Exercise: which of 11 crystals that contain niobium has a formation energy of -0.2886 eV/atom, within 0.0600 eV/atom? The formation energy is calculated with PBE in Quantum ESPRESSO, one candidate at a time. The table below lists the mean atomic mass of each candidate, known in advance.

\begin{tabular}{lrr}
\hline
candidate & structure & mean atomic mass (u) \\
\hline
Nb3VO8 & P2/m & 38 \\
CaNb2Se6 & P4\_2/mnm & 78 \\
Hf5Nb3N8 & P2/m & 80 \\
NaLiNbO2 & P3m1 & 31 \\
Nb2CN & P3m1 & 53 \\
TaNb5N6 & P3m1 & 61 \\
TaNbCN & Pmm2 & 75 \\
TaNbWC3 & P-62m & 82 \\
Ta5NbC6 & C2/m & 89 \\
NbMo2 & Fmmm & 95 \\
TaNbSe5 & Cmcm & 96 \\
\hline
\end{tabular}

For crystals that contain niobium, earlier results show that those with a higher mean atomic mass mostly have a higher formation energy, so the choice follows mean atomic mass.

The first candidate is TaNb5N6, with a formation energy of -0.7824 eV/atom. This is too low, so a crystal with a higher mean atomic mass comes next: TaNbCN, with a mean atomic mass of 75 u. It gives -0.7248 eV/atom. Too low, so the next pick has a higher mean atomic mass: Ta5NbC6, 89 u, giving -0.6551 eV/atom. Since the value is too low, TaNbSe5 follows, its mean atomic mass being higher at 96 u. It yields -0.3016 eV/atom. The search ends at TaNbSe5, which gives -0.3016 eV/atom, after four runs.